The problem is to find which of 12 films with (11-20) faces has an ionisation energy of 3.824 eV, within 0.080 eV. The ionisation energy is calculated with revPBE in GPAW 26.7.0, for one candidate at a time. The geometries were not optimized anew: they had been relaxed beforehand with PBEsol. The band gap of each candidate is known from earlier calculations and is listed in the following table.

| candidate | crystal structure | film | band gap (eV) |
|---|---|---|---|
| ZnHgSe2(11-20) | P3m1 | 4.1 Å | 2.25 |
| Al2SbP(11-20) | P3m1 | 8.2 Å | 1.29 |
| YCuO2(11-20) | R-3m | 7.0 Å | 2.14 |
| Si2GeSn(11-20) | R3m | 4.1 Å, H-capped | 2.12 |
| MgZnO2(11-20) | P3m1 | 9.8 Å | 2.16 |
| Y2H2C(11-20) | P-3m1 | 7.3 Å | 0.15 |
| VInC2(11-20) | R3m | 6.8 Å | 0.21 |
| In3SbP2(11-20) | P3m1 | 4.3 Å | 1.70 |
| AlN(11-20) | wurtzite | 6.2 Å | 2.90 |
| Ga2SbAs(11-20) | R3m | 8.3 Å | 0.89 |
| MgZnHgS3(11-20) | P3m1 | 7.9 Å | 1.98 |
| Al2GaP3(11-20) | P3m1 | 7.7 Å | 1.38 |

The choice is guided by a tendency seen in earlier results for films with (11-20) faces: a larger band gap mostly goes with a higher ionisation energy.

The search starts at In3SbP2(11-20), whose calculated ionisation energy is 4.966 eV.

This is too high, so a crystal with a smaller band gap is taken next: Ga2SbAs(11-20), with a band gap of 0.89 eV. It gives 4.515 eV.

The result exceeds the target. We therefore turn to VInC2(11-20), whose band gap is smaller at 0.21 eV, and obtain 3.863 eV.

This crystal is therefore the one sought, and the search ends here.